Among 12 crystals that contain aluminium, I look for one whose shear modulus is 138.5 GPa within 4.0 GPa. Each candidate gets its own r2SCAN calculation in the unnamed plane-wave code. I list below the known mean nearest-neighbour distance of the candidates, as obtained in earlier calculations.

```
candidate	structure	mean nearest-neighbour distance (Å)
ScAlO3	R32	1.95
TiAlCu	P3m1	2.67
Ti3AlC2	P6_3/mmc	2.23
Al3InO6	R3	1.89
TaAl2Ru3	P4/mmm	2.63
TiAlAg	I4mm	2.75
AlCu2Pt	I-4m2	2.63
Al6CuW	P4/mmm	2.70
LaAlO3	cubic perovskite	2.05
HfZn3Al3	R-3m	2.79
Al4Sb3As	P-43m	2.57
BaAlGe	P-6m2	2.88
```

In earlier results for crystals that contain aluminium, the shear modulus mostly went down when the mean nearest-neighbour distance went up. This guides the search.

The first candidate is HfZn3Al3, with a shear modulus of 55.5 GPa.

That is too low, so I take a crystal with a smaller mean nearest-neighbour distance next: LaAlO3, whose mean nearest-neighbour distance is 2.05 Å. It gives 143.9 GPa.

Above the target. A crystal with a larger mean nearest-neighbour distance comes next, Ti3AlC2 with 2.23 Å, giving 138.7 GPa.

With this crystal the search is complete after three runs.